This entry records a search over biaxial strain in the (001) plane for Sc2GeTe2Se2 (I-4m2). The target is an in-plane stress of 1.27 GPa, within 0.30 GPa, and each run is an r2SCAN calculation in GPAW 26.7.0. The available runs cover -1.6, -0.8, +0.8 and +1.6 % and nothing in between.

My first calculation is at +1.6 %. It gives 2.25 GPa. At this point the value was too high, and it is known that more stretching needs more tensile stress. Following that, I tried -0.8 %, which gave -1.31 GPa. A straight line through the last two runs reaches the target at about +0.94 %. The nearest setting available is +0.8 %, which gives 1.18 GPa. This result meets the target within the tolerance, and three runs were enough.